The aim is to find the biaxial strain in the (010) plane that brings the maximum atomic spin moment of Ti2NbMoO8 (C2/m) to 1.359 μB, to within 0.020 μB. Calculations use PBE in SIESTA. Geometries were relaxed with PBEsol before the runs reported here. We can run at -3, -2, -1 and 0 % only.

The first run, at -1 %, gives 1.243 μB.

The value is below the target. With only one point, the direction is unclear, so we try -2 % and get 1.372 μB.

That is close enough to the target of 1.359 μB, and the search stops here.

By interpolation, the setting for exactly 1.359 μB is about -1.90 %.